Pressure as a control on the band gap of BaPbH6 (R-3m)

Using rSCAN in VASP, we look for the pressure that brings the band gap of BaPbH6 (R-3m) to 0.320 eV, allowing a tolerance of 0.009 eV. Structural relaxation had been carried out beforehand with PBEsol, and these structures were used without change. It should be kept in mind that the calculations were restricted to 0, 4, 8, 12 and 16 GPa.

At 12 GPa, the initial run returns 0.368 eV.

As the result is too high and the direction of change is not yet known, a second calculation at 8 GPa follows, giving 0.321 eV.

That result is close enough to the target, so no further runs are needed. In total the search took two runs.